# Finding the pressure that sets the band gap of Sc3AlGa2N6 (Cm)

Here the pressure is varied until the band gap of Sc3AlGa2N6 (Cm) lies within 0.02 eV of 1.86 eV. Every run uses LDA and the program SIESTA. It should be borne in mind that the atomic positions and cell shapes come from a prior relaxation with r2SCAN. Runs are available at 0, 4, 8, 12 and 16 GPa only, so the answer must be sought among these settings.

A first calculation at 0 GPa yields 2.18 eV.

The opening run, at an extreme setting, gave too high a value. That leaves settings on a single side. Next is 8 GPa, with a result of 1.87 eV.

That result is close enough to the target of 1.86 eV, and the search ends after two runs.